We search 10 crystals of space group C2/m that contain oxygen for a maximum zone-centre phonon frequency without LO shift of 789 cm⁻¹, allowing a tolerance of 10 cm⁻¹. Each candidate is treated individually with the unnamed plane-wave code at the HSE06 level. The following table gives the volume per atom of the candidates, taken from previous calculations.

| candidate | volume per atom (Å³) |
|---|---|
| MgBi2O6 | 13.593 |
| MgAs2O6 | 12.563 |
| MgSb2O6 | 12.329 |
| BaW2O6 | 15.077 |
| MgNb2O6 | 12.361 |
| SrW2O6 | 13.985 |
| Ba2LaNbO6 | 16.044 |
| MgP2O6 | 11.414 |
| Nb2O5 | 13.904 |
| In2O3 | 13.155 |

As earlier results for crystals of space group C2/m that contain oxygen show, candidates whose volume per atom is larger usually have a maximum zone-centre phonon frequency without LO shift that is lower. The search is steered by this trend.

Calculation of the maximum zone-centre phonon frequency without LO shift of Nb2O5, the first candidate, gives 843 cm⁻¹. The result being too high, the search proceeds to SrW2O6, whose volume per atom of 13.985 Å³ is larger. It returns 797 cm⁻¹. With this result, the desired crystal has been found after two runs in total.